### Effect of pressure on the density of Sr2TiMnO6 (P4/mmm)

The question is at which pressure the density of Sr2TiMnO6 (P4/mmm) reaches 5.383 g/cm³, within 0.020 g/cm³. We answer it with PBE calculations in SIESTA 5.4.2. Keep in mind that the calculations are available at 0, 4, 8 and 12 GPa and at no other settings.

At 0 GPa, the result is 5.259 g/cm³. At this point the result is too low. It is known that pressure raises the density. Following that, the next run uses 8 GPa, and the value there is 5.495 g/cm³. Fitting a straight line to the last two runs gives about 4.2 GPa. The nearest available setting, 4 GPa, yields 5.383 g/cm³. This falls inside the tolerance, so no further runs are needed. In total the search took three runs.